**Matching a required maximum zone-centre phonon frequency without LO shift within a set of crystals that contain selenium**

Aim: among 14 crystals that contain selenium, find one with a maximum zone-centre phonon frequency without LO shift of 180 cm⁻¹ (tolerance 10 cm⁻¹). Each candidate is calculated in turn with PET-MAD-S 1.6, using UPET 0.3.1.

Previously calculated mean nearest-neighbour distance per candidate:

```
candidate    structure  mean nearest-neighbour distance (Å)
Cd2SeS          Pmn2_1                                2.572
ZnBeSe2           P3m1                                2.292
Au3Se2         P-42_1m                                2.611
CaAl4PbSe8        P422                                2.512
Hg5Se2S3           R3m                                2.600
Mg3CdSeS3         Amm2                                2.485
ZnCdSe2         Pmc2_1                                2.507
Zn3Te2Se         I-4m2                                2.564
Tl5CuSe8         P-42m                                2.586
Ge8Te4Se3S        C2/m                                2.850
Mg3Te2Se         I-4m2                                2.700
MgZn5Se3S3        P3m1                                2.376
Zn3CdTe2Se2       P3m1                                2.555
Ge3Se2S           Immm                                2.759
```

Guide for the search: among crystals that contain selenium, the mean nearest-neighbour distance and the maximum zone-centre phonon frequency without LO shift have mostly moved in opposite directions in earlier results, a larger mean nearest-neighbour distance going with a lower maximum zone-centre phonon frequency without LO shift.

The first crystal calculated is ZnBeSe2, giving 511 cm⁻¹.

Result above target. Next candidate Mg3Te2Se, whose mean nearest-neighbour distance of 2.700 Å is larger. It gives 305 cm⁻¹.

The value is too high, so the next pick has a larger mean nearest-neighbour distance. Ge8Te4Se3S, with 2.850 Å, gives 176 cm⁻¹.

This crystal meets the target of 180 cm⁻¹. Search ended after three runs.